Question: which of 15 crystals that contain aluminium has an effective electron mass of 0.513 mₑ, within 0.020 mₑ? The effective electron mass is calculated for one candidate at a time with r2SCAN in GPAW 26.7.0.

Candidates and their minimum direct gap from prior calculations:

| candidate | structure | minimum direct gap (eV) |
|---|---|---|
| AlIn2As2P | Imm2 | 1.05 |
| AlIn3N4 | C2/m | 1.68 |
| AlH3 | R-3c | 3.19 |
| LuAlO3 | P6_3/mmc | 4.56 |
| AlAuSeS | Cc | 2.33 |
| AlGa3Sb4 | P3m1 | 0.50 |
| BaAl2SnO6 | I-42m | 1.40 |
| MgZnAl4O8 | Cm | 4.11 |
| Al2In3As5 | Cm | 0.93 |
| SrZrAl2O6 | P4/mmm | 2.73 |
| Al6As5P | Pm | 1.79 |
| LaTiAlPbO6 | F-43m | 3.04 |
| AlGaInAs3 | Imm2 | 0.98 |
| ScAlIn2O6 | R3 | 3.23 |
| AlIn3AsP3 | P3m1 | 1.07 |

For crystals that contain aluminium, minimum direct gap and effective electron mass have mostly risen together in earlier results: a larger minimum direct gap, a larger effective electron mass. Candidates are picked accordingly.

First candidate: SrZrAl2O6, with an effective electron mass of 0.653 mₑ. The result is too high. The next candidate is Al6As5P, with a smaller minimum direct gap of 1.79 eV. It gives 0.312 mₑ. Linear estimate from the last two results: minimum direct gap about 2.34 eV. Closest remaining candidate AlAuSeS (2.33 eV) gives 0.463 mₑ. No crystal found. The results and the search rule place the minimum direct gap of the wanted crystal between 2.33 eV and 2.73 eV. None of the remaining untried candidates lies in that interval. Nearest value: 0.463 mₑ, for AlAuSeS.